Among 10 crystals that contain antimony, we want one with a basal-plane lattice thermal conductivity at 300 K of 25.53 W/(m K), give or take 1.00 W/(m K). The calculations use PBEsol in VASP and treat one candidate per run. The table below lists the transverse speed of sound of every candidate, as known from earlier calculations.

```
candidate	transverse speed of sound (km/s)
Al2BSbP2 (P3m1)	3.907
SrMg2Sb2 (P-3m1)	2.520
In6SbAs3P2 (P3m1)	2.163
Al3InSb2As2 (P-4m2)	2.603
Al3Ga2InSb6 (P3m1)	2.321
AlBSbAs (R3m)	3.362
Al2InSb3 (P3m1)	2.327
Ga2SbP (P-4m2)	2.777
Al4SbAs3 (I-42m)	3.057
Ga3SbAsP (P3m1)	2.698
```

Among crystals that contain antimony, a higher transverse speed of sound has mostly gone with a higher basal-plane lattice thermal conductivity at 300 K in earlier results, and the search uses this to choose the next candidate.

For the first candidate, Al3Ga2InSb6, the calculation gives 14.23 W/(m K). The target lies above this result, so the search continues with Ga3SbAsP, which has a higher transverse speed of sound of 2.698 km/s. It yields 19.93 W/(m K). Fitting a straight line to the last two results places the target at a transverse speed of sound of about 3.068 km/s. Al4SbAs3, at 3.057 km/s, is the closest of those left, and its result is 38.64 W/(m K). From a straight line through the last two points, the target should lie near a transverse speed of sound of 2.805 km/s. Among the remaining candidates, Ga2SbP (2.777 km/s) is closest, and it yields 24.97 W/(m K). Its result is within the tolerance, so the search stops here with this crystal as the answer.